The pressure required for Ta2C (CdI2 type) to have a density of 15.333 g/cm³, within a tolerance of 0.020 g/cm³, is found through a series of r2SCAN calculations in VASP 6.6.1. Calculations are available only at the settings 0, 2.5, 5 and 7.5 GPa.

The opening run is made at 0 GPa and gives 14.951 g/cm³. It is known that pressure raises the density. As the result so far is too low, the search moves to 2.5 GPa, where the value is 15.085 g/cm³.

By a linear estimate through the last two points, the target lies at about 7.1 GPa. The next run therefore uses 7.5 GPa and gives 15.345 g/cm³. The target of 15.333 g/cm³ is thereby met within the tolerance, and the search ends after three runs.